Which of the 8 crystals of two elements has a density of 3.585 g/cm³, give or take 0.500 g/cm³? I checked one candidate at a time with PBEsol calculations in the unnamed code.

Here are the known values of the mean atomic mass for all the candidates.

```json
[
  {"candidate": "Mg2Si", "structure": "antifluorite", "mean atomic mass (u)": 25.56},
  {"candidate": "GeSn5", "structure": "Cm", "mean atomic mass (u)": 111.03},
  {"candidate": "CrPt", "structure": "P4/mmm", "mean atomic mass (u)": 123.54},
  {"candidate": "AuPt3", "structure": "I4/mmm", "mean atomic mass (u)": 195.55},
  {"candidate": "AlRu", "structure": "NiAs type", "mean atomic mass (u)": 64.03},
  {"candidate": "VPd3", "structure": "I4/mmm", "mean atomic mass (u)": 92.55},
  {"candidate": "Zn4Ni", "structure": "I4/mmm", "mean atomic mass (u)": 64.04},
  {"candidate": "Y4O", "structure": "Pm-3m", "mean atomic mass (u)": 74.32}
]
```

To choose, I relied on what earlier results show for crystals of two elements: where the mean atomic mass is higher, the density is mostly higher too.

The first candidate was CrPt, and its density came out as 15.573 g/cm³. To bring the value down, I chose Mg2Si, with a lower mean atomic mass of 25.56 u, and it gave 2.013 g/cm³. The value was below the target. Going to a higher mean atomic mass meant AlRu, at 64.03 u, which gave 7.748 g/cm³. Unfortunately, the search ended without finding it. What the results and the search rule point to is a mean atomic mass between 25.56 u and 64.03 u, and there is no untested candidate left in that range. The closest value was that of Mg2Si, at 2.013 g/cm³.